The question is which of 15 crystals that contain magnesium has a band gap of 1.49 eV, within 0.10 eV. I calculate the band gap with PBE in VASP 6.6.1, one candidate at a time.

The table below lists the mean nearest-neighbour distance of each candidate from earlier calculations.

```
candidate  structure  mean nearest-neighbour distance (Å)
MgH2SeO5        C2/c                                1.487
Mg3CdO4         R-3m                                2.165
MgHfN2         I-42d                                2.081
La2Mg17     P6_3/mmc                                3.053
Mg7Zr          Fm-3m                                3.180
Mg2ZnIn         Imm2                                2.924
Mg4CoO5         Immm                                2.110
Mg2SbBr         R-3m                                2.931
MgPb2SeS2       Imm2                                2.780
Mg2Sn3O8      P6_3mc                                2.066
Mg2ZrSnO6     P4/mmm                                2.192
CaMg7Si4       P-43m                                2.779
MgZnPI          P3m1                                2.473
Mg3Cd5Te8         Cm                                2.835
Mg2TeS           R3m                                2.557
```

The choice follows a trend from earlier results for crystals that contain magnesium: a larger mean nearest-neighbour distance mostly comes with a smaller band gap. My first calculation is for MgHfN2 and gives 2.50 eV. Since the result lies above the target, I pick Mg2TeS, whose mean nearest-neighbour distance is larger at 2.557 Å. It gives 1.44 eV. This lies within the tolerance, so the search ends with this crystal after two runs.